Search for the biaxial strain in the (10-10) plane that gives SiGe (wurtzite) a target volume per atom

The question is at which biaxial strain in the (10-10) plane the volume per atom of SiGe (wurtzite) reaches 21.452 Å³, within 0.040 Å³. Calculations with PBEsol in VASP 6.6.1 answer it. Calculations can be performed at 0, +0.8, +1.6 and +2.4 % and at no other setting.

The first run is made at 0 %. It gives 21.210 Å³. Status: the value is too low. Known relation: stretching a crystal usually gives it more volume. Next setting: +0.8 %. Result: 21.477 Å³. This lies within the tolerance. The search ends after two runs.